Locating the biaxial strain in the (001) plane at which NiO (rock salt) attains a target volume per atom

The aim is to find the biaxial strain in the (001) plane that brings the volume per atom of NiO (rock salt) to 9.338 Å³ with a tolerance of 0.030 Å³. Calculations are carried out at the rigid-ion Morse level in LAMMPS. No settings other than -2.4, -1.2, 0, +1.2 and +2.4 % were included in the calculations.

The search begins at 0 %, where the value is 9.193 Å³. The present value is too low. Because stretching a crystal usually gives it more volume, the appropriate next setting is +2.4 %, and this yields 9.497 Å³.

A linear estimate based on the last two runs places the target near +1.1 %. The closest setting available is +1.2 %, which yields 9.342 Å³. As this matches 9.338 Å³ within the tolerance, the procedure is complete after three runs.

A chronological summary of all runs discussed above is provided in the table that follows.

```
strain (%)  volume per atom (Å³)
0                          9.193
2.4                        9.497
1.2                        9.342
```